We search for the biaxial strain in the (001) plane that brings the volume per atom of AlGa5As6 (Cm) to 23.648 Å³ within 0.010 Å³, using CHGNet 0.3.0 in the chgnet package. The setup permits calculations at -1, -0.5, 0, +0.5 and +1 % and at no other settings.

The first run, at 0 %, gives 23.783 Å³. The current result is too high, and stretching a crystal usually gives it more volume. The search therefore tries −0.5 % next and obtains 23.704 Å³. The straight line through the two latest runs hits the target at about −0.85 %. We take −1 %, the nearest setting, and obtain 23.651 Å³. The result lies within the tolerance, which ends the search after three runs.